Matching a target density of states near the Fermi level within a set of crystals that contain selenium

In this example we have 9 crystals that contain selenium and want to find one whose density of states near the Fermi level is 0.136 states/eV per atom, within 0.020 states/eV per atom. The density of states near the Fermi level is calculated for one candidate at a time, using MS2 in GPAW. The geometry of each crystal was taken from a previous relaxation, which used PBEsol as its method. The following table lists the candidates together with their mean atomic mass, which is already known.

```
candidate	structure	mean atomic mass (u)
InCuSeS	P3m1	72.3
BeSnSe2	R-3m	71.4
NiSe	wurtzite	68.8
CrSe	NiAs type	65.5
HfTiSe4	Cmmm	90.4
HfVSe4	Cmmm	90.9
TeSe	P4/mmm	103.3
ZnSnSe2	R-3m	85.5
CuSe	wurtzite	71.3
```

Earlier results for crystals that contain selenium show that those with a higher mean atomic mass mostly have a lower density of states near the Fermi level, and we can use this to guide our choice.

We begin with CrSe, whose density of states near the Fermi level comes out as 0.565 states/eV per atom.

To bring the value down toward the target, we pick a crystal with a higher mean atomic mass, namely HfTiSe4 with 90.4 u. It yields 0.098 states/eV per atom.

Since the result is too low, the next candidate should have a lower mean atomic mass. ZnSnSe2, at 85.5 u, gives 0.133 states/eV per atom.

This crystal therefore meets the target of 0.136 states/eV per atom within the tolerance, and the search stops after three runs.